**Finding a specified defect formation energy among point defects in crystals that contain niobium**

Aim of this experiment: find, among 9 point defects in crystals that contain niobium, one with a defect formation energy of 7.3 eV (tolerance 0.2 eV). Method: PBEsol in Quantum ESPRESSO, one candidate after the other.

We begin from values obtained in earlier calculations. The maximum shift of a host atom of each candidate is shown below.

```
candidate  crystal structure                                      defect  max. shift of a host atom (Å)
Ta3NbO10                  Pm  O vacancy (site 7 of 10), cell of 27 atoms                            1.1
TiNbC2                P4/mmm            O interstitial, cell of 33 atoms                            0.3
Nb2C                    Pnma  Nb vacancy (site 1 of 2), cell of 23 atoms                            0.1
TaNb3C4                Pm-3m         Nb-on-Ta antisite, cell of 32 atoms                            0.0
NbP                  WC type           Nb interstitial, cell of 37 atoms                            1.6
Ti3NbO8                 Pmm2   O vacancy (site 6 of 6), cell of 23 atoms                            0.2
Nb2CN                  P-3m1   N vacancy (site 2 of 2), cell of 47 atoms                            0.1
TaNb2VO8                Cmm2  Nb vacancy (site 2 of 2), cell of 23 atoms                            0.3
TaNbO5                Pmc2_1                Ta vacancy, cell of 27 atoms                            0.5
```

Previous results for point defects in crystals that contain niobium suggest a rule we can use here: a larger maximum shift of a host atom mostly comes with a higher defect formation energy. We pick candidates accordingly.

For the O interstitial in TiNbC2, the first candidate, the defect formation energy is 1.6 eV. We are below the target and go to a larger maximum shift of a host atom: the calculation for the O vacancy in Ta3NbO10, with a maximum shift of a host atom of 1.1 Å, yields 6.0 eV. That is too low, so a crystal with a larger maximum shift of a host atom is next: the Nb interstitial in NbP, with a maximum shift of a host atom of 1.6 Å. It gives 7.3 eV. That meets the target of 7.3 eV, so the search stops with this crystal.